This entry records a search among 11 crystals of the Cu3Au type for a Drude plasma energy of 4.71 eV, within 0.20 eV. I run PBE in VASP for one candidate at a time. I list the Fermi velocity of each candidate here, as known from earlier calculations.

| candidate | mean Fermi velocity (×10⁵ m/s) |
|---|---|
| YTl3 | 6.60 |
| LaSn3 | 5.94 |
| VZn3 | 3.55 |
| PtW3 | 6.05 |
| Co3Pd | 2.89 |
| Mg3Al | 10.09 |
| ScPd3 | 3.67 |
| TaIr3 | 5.91 |
| MgIn3 | 12.30 |
| TaCo3 | 2.49 |
| TaRh3 | 5.09 |

Earlier results for crystals of the Cu3Au type show that those with a higher Fermi velocity mostly have a higher Drude plasma energy. I use this to guide the choice.

For Mg3Al, the first candidate, I get 8.04 eV.

The result is too high. Next is VZn3, whose Fermi velocity is lower at 3.55 ×10⁵ m/s, and it gives 3.83 eV.

Drawing a straight line through the two most recent results, the target corresponds to a Fermi velocity of roughly 4.92 ×10⁵ m/s. Of the candidates left, TaRh3 (5.09 ×10⁵ m/s) is nearest, and its result is 5.45 eV.

The last two results define a straight line that reaches the target at a Fermi velocity of about 4.39 ×10⁵ m/s. Of the candidates not yet calculated, ScPd3 (3.67 ×10⁵ m/s) is closest, and its result is 4.71 eV.

The result is close enough to 4.71 eV, which makes this the crystal I was after.